Which of 15 films that contain oxygen has an ionisation energy of 3.51 eV, to within 0.20 eV? The ionisation energy is calculated with r2SCAN in the unnamed plane-wave code, one candidate at a time. Relaxation of the structures was done first, with PBEsol. Values of band gap for the candidates come from earlier calculations and are given below.

| candidate | crystal structure | film | band gap (eV) |
|---|---|---|---|
| SiO2(010) | Pna2_1 | 10.6 Å | 4.36 |
| Cu2O(111) | Pn-3m | 7.3 Å | 0.81 |
| NbVO4(110) | I4_1md | 4.7 Å | 0.60 |
| Ca3CdO4(110) | P4/mmm | 9.5 Å | 2.39 |
| Ag2O(111) | Pn-3m | 8.1 Å | 0.77 |
| LaLuY2O6(11-20) | P3m1 | 3.7 Å | 3.28 |
| Na2PbO2(010) | P2_12_12_1 | 13.5 Å | 2.52 |
| SrTaNO2(010) | Pmc2_1 | 17.2 Å | 1.97 |
| Ta2O5(010) | Pmmn | 6.5 Å | 2.43 |
| ScZnAlO4(11-20) | R3m | 8.0 Å | 3.66 |
| MgZn3O4(010) | Cm | 8.1 Å | 2.19 |
| TiWO4(100) | Imm2 | 8.0 Å | 0.24 |
| HfO2(001) | – | 10 Å, O at the surface | 4.18 |
| CuBiTeO(100) | P4/nmm | 8.0 Å | 0.24 |
| Cd2H2BrClO2(11-20) | P3m1 | 3.7 Å | 3.94 |

In earlier results for films that contain oxygen, the ionisation energy was mostly higher where the band gap was larger. This rule, limited to films that contain oxygen, informs the selection.

First candidate: Cd2H2BrClO2(11-20). It gives 7.71 eV.

Since the value is too high, TiWO4(100) is chosen for its smaller band gap of 0.24 eV. Its result is 3.45 eV.

This crystal is the one sought. The search is complete after two runs.